Finding the pressure that gives LuYGaN3 (Imm2) a desired minimum direct gap

For LuYGaN3 (Imm2), the pressure is sought at which its minimum direct gap comes to 2.824 eV, within 0.020 eV, by means of HSE06@PBE calculations performed with GPAW 26.7.0. Structural relaxation had been performed earlier with PBE, and the resulting crystal structures were used as they were. Calculations are available only at 0, 3, 6, 9 and 12 GPa, so the answer can be given only in terms of these settings.

A first calculation at 0 GPa gives a value of 2.505 eV.

With the first run at one end of the range producing a value that was too low, only settings lying on one side were left to examine. Of these, 3 GPa came next, and the result was 2.646 eV.

A linear estimate from the two latest runs gives about 6.8 GPa for the target, and the nearest available setting, 6 GPa, produces 2.781 eV.

This is closer to the target but still short of it, and the search therefore continues in the same direction at 12 GPa, which yields 2.937 eV.

Drawing a straight line through the two most recent runs places the target at roughly 7.7 GPa, so the next run is made at the nearest available setting, 9 GPa, and gives 2.902 eV.

Since the target of 2.824 eV falls between the results at 6 GPa and 9 GPa, two adjacent settings, and neither is within the tolerance, the search concludes without a match. The nearer of the two is 6 GPa, which gave 2.781 eV, and a linear interpolation suggests that the target would be reached near 7.1 GPa.

All of the calculations mentioned in this section are gathered in the following table, which preserves the order in which they were made.

| pressure (GPa) | minimum direct gap (eV) |
|---|---|
| 0 | 2.505 |
| 3 | 2.646 |
| 6 | 2.781 |
| 12 | 2.937 |
| 9 | 2.902 |